I looked for the biaxial strain in the (001) plane that gives Ni5Pd3 (I4/mmm) a density of 10.002 g/cm³, allowing 0.007 g/cm³ either way. The calculations use MEAM in LAMMPS. The available runs cover -1, -0.5, 0, +0.5 and +1 % and nothing in between.

Starting at 0 %, I obtain 10.050 g/cm³.

At this point the value was too high, and it is known that stretching a crystal usually lowers its density. Following that, I tried +0.5 %, which gave 10.016 g/cm³.

Right direction, but not far enough. At +1 % the result is 9.982 g/cm³.

I found no setting that works. +0.5 % and +1 % are neighbouring settings, and the target of 10.002 g/cm³ lies between their results, but neither result is within the tolerance. The closer one is +0.5 %, at 10.016 g/cm³. A straight line between the two results reaches the target at about +0.71 %.